# Searching among crystals of space group I4_1/amd that contain oxygen for a target band gap

Using PBEsol in VASP 6.6.1, we calculate the band gap of 8 crystals of space group I4_1/amd that contain oxygen one by one until a value of 2.35 eV, within 0.10 eV, is found. For each candidate, the mean nearest-neighbour distance from earlier calculations is given in the table below.

```
candidate  mean nearest-neighbour distance (Å)
HfSiO4                                    1.71
HfSnO4                                    1.97
TiSnO4                                    1.84
CaZnO2                                    2.08
Fe2SbO5                                   1.96
ZrSnO4                                    1.97
ZrPbO4                                    2.07
ZnHgO2                                    2.10
```

The choice of the next candidate follows a tendency seen in earlier results for crystals of space group I4_1/amd that contain oxygen, where a larger mean nearest-neighbour distance mostly goes with a smaller band gap.

The first candidate is ZrPbO4, with a band gap of 0.98 eV. Because this is too low, the search moves to HfSnO4, a crystal with a smaller mean nearest-neighbour distance of 1.97 Å. Its result is 2.43 eV. This crystal is therefore the one that was sought, and the search ends after two runs.